Screening crystals that contain tin by mean nearest-neighbour distance

Which of the 8 crystals that contain tin has a mean nearest-neighbour distance of 2.21 Å, within 0.04 Å, is found by calculating candidates in turn with HSE06 in the unnamed code. The mean atomic mass is already known for each candidate and is listed below.

```
candidate          structure  mean atomic mass (u)
SnPbTe2               P4/mmm                145.28
BaSnO3      cubic perovskite                 60.81
Cu2ZnSnS4              I-42m                 54.93
BaSn5                 P6/mmm                121.81
Sn3Pb                  I-42d                140.83
ZrSn3O8                I-42m                 47.95
Zn2Sn2SbP3                C2                 72.86
InAu2Sn                P-6m2                156.87
```

Among crystals that contain tin, a higher mean atomic mass has mostly gone with a larger mean nearest-neighbour distance in earlier results. The search uses this as a guide.

First candidate: InAu2Sn, with 2.83 Å. Too high. Next is a crystal with a lower mean atomic mass, namely Zn2Sn2SbP3 (72.86 u), which gives 2.46 Å. The value is above the target. The next candidate, ZrSn3O8, has a lower mean atomic mass of 47.95 u and yields 2.00 Å. The linear estimate from the last two results is a mean atomic mass of about 59.32 u. The closest remaining candidate is BaSnO3, at 60.81 u, which gives 2.23 Å. The result is within the tolerance, so this is the crystal that was looked for.